**W2Te3S (single layer) and share of W replaced by Nb: a step-by-step search for a wanted formation energy**

Here we search for the share of W replaced by Nb that brings the formation energy of W2Te3S (single layer) to -0.5917 eV/atom, to within 0.0200 eV/atom. Each trial is a calculation with r2SCAN in VASP. Only 0, 25, 50, 75 and 100 % are available as settings for the runs, and any answer must be chosen from among them.

Our first calculation, at 100 %, yields -0.6888 eV/atom. Since the first run sat at the edge of the available settings and its value was too low, all remaining candidates lie on one side. Of these, 50 % comes next, and it gives -0.4464 eV/atom. If we draw a straight line through the two most recent results, it meets the target near 80 %. We therefore run at 75 %, the closest available setting, and get -0.5863 eV/atom. This is close enough to -0.5917 eV/atom to count as a match, so no further runs are needed. In total we made three runs.